We look for the strain along [010] under uniaxial stress that gives ZrTiPb2O6 (Amm2) a density of 7.41 g/cm³, to within 0.02 g/cm³. Each run is a PBE calculation in VASP 6.6.1. The choice of settings is fixed. Calculations can be done at -2, -1, 0, +1 and +2 %, and at no other values.

At 0 %, the first run gives 7.51 g/cm³.

The result is too high. One run says nothing about direction. So +2 % is tried. The result is 7.56 g/cm³.

The result moved away from the target. Next is -1 %, on the other side. It gives 7.46 g/cm³.

The linear estimate from the last two runs is -2.5 %. Nearest to that is -2 %, which gives 7.38 g/cm³.

Between -2 % and -1 % lies the target, 7.41 g/cm³. These two settings are neighbours. Yet neither result is within the tolerance. The nearer one is -2 %, giving 7.38 g/cm³. Drawing a straight line between them, the target is reached at about -1.6 %.